Choice of pressure for a required mean nearest-neighbour distance in Sr2RhO4 (I4/mmm)

We need the pressure that brings the mean nearest-neighbour distance of Sr2RhO4 (I4/mmm) to 2.091 Å, within 0.003 Å. Runs are made with PBE in VASP. The run grid is fixed at 0, 3, 6 and 9 GPa. Points between these settings cannot be run.

First run, at 0 GPa: 2.132 Å. The last result was too high. The next step follows because pressure usually brings the atoms closer together. It is 3 GPa, which gives 2.115 Å. A linear estimate puts the target near 7.2 GPa. The run at 6 GPa, the nearest available, gives 2.099 Å. The step was too small. Going further, to 9 GPa, gives 2.085 Å. No available setting hits the target. 2.091 Å lies between the results of the adjacent settings 6 GPa and 9 GPa, and both are outside the tolerance. The nearer one is 9 GPa, at 2.085 Å. A linear estimate places the target at about 7.7 GPa.